# Maximum zone-centre phonon frequency without LO shift of crystals that contain silver and selection of a candidate

A crystal with a maximum zone-centre phonon frequency without LO shift of 679 cm⁻¹, within a tolerance of 20 cm⁻¹, is sought among 10 crystals that contain silver. Calculations are performed one crystal at a time, with MACE-MPA-0 in MACE.

The mean atomic mass is known for all candidates, as shown in the table.

| candidate | mean atomic mass (u) |
|---|---|
| Zn3AgSbO6 (R-3c) | 47 |
| Ag2GePbSe4 (Ama2) | 101 |
| LiAl4Ag3O8 (C2) | 35 |
| Co3Ag (I4/mmm) | 71 |
| Ag3Au3Sn2 (Amm2) | 144 |
| La2AgIrSb2 (R3m) | 137 |
| AlCuAgPt (Pmmm) | 98 |
| Co4AgRh (P-6) | 74 |
| Mn3Cu5Ag2 (P4/mmm) | 70 |
| AlCuAg (I4mm) | 66 |

The choice of candidates is guided by earlier results for crystals that contain silver, in which a higher mean atomic mass mostly goes with a lower maximum zone-centre phonon frequency without LO shift. AlCuAgPt was calculated first and yielded 242 cm⁻¹. As the last result is too low, LiAl4Ag3O8, with a lower mean atomic mass (35 u), was calculated next and gave 823 cm⁻¹. A linear estimate from the last two points places the target near a mean atomic mass of 51 u. The closest remaining candidate is Zn3AgSbO6, at 47 u, which yielded 677 cm⁻¹. The target is met by Zn3AgSbO6, at 677 cm⁻¹. The search required three runs.